Tuning the volume per atom of Si4SnC5 (P3m1) by strain along [1-100] under uniaxial stress

Calculations with PBEsol in VASP are used to find a suitable strain along [1-100] under uniaxial stress for Si4SnC5 (P3m1). The target is a volume per atom of 11.64 Å³. The tolerance is 0.01 Å³. Calculations are restricted to the settings 0, +1, +2 and +3 %.

At 0 %, the first run gives 11.41 Å³. The current value is too low. It is known that stretching a crystal usually gives it more volume. The search therefore moves to +1 %, which gives 11.48 Å³. Fitting a straight line to the last two runs gives an estimate of +3.3 %. The run is made at +3 %, the nearest available setting. The result is 11.64 Å³. The target of 11.64 Å³ is reached within the tolerance. The search stops after three runs.